Our aim is to tune the pressure until the density of CoWP (Pnma) equals 13.0 g/cm³ within 0.1 g/cm³, with every step computed using PBE in VASP. A run is possible at each of 0, 3, 6 and 12 GPa, and these are the only settings we can use.

We begin at 0 GPa, where the calculation yields 12.4 g/cm³. The result up to this point is too low. It is known that pressure raises the density, so the setting has to be shifted accordingly, and with 3 GPa the calculation gives 12.5 g/cm³.

The last step went the right way but not far enough, so the next run is at 6 GPa, further on. It gives 12.7 g/cm³. If the last two results are joined by a straight line, the target falls at about 10.5 GPa. The closest setting on offer is 12 GPa, which gives 12.9 g/cm³. With this result inside the tolerance, the search stops, having taken four runs in total.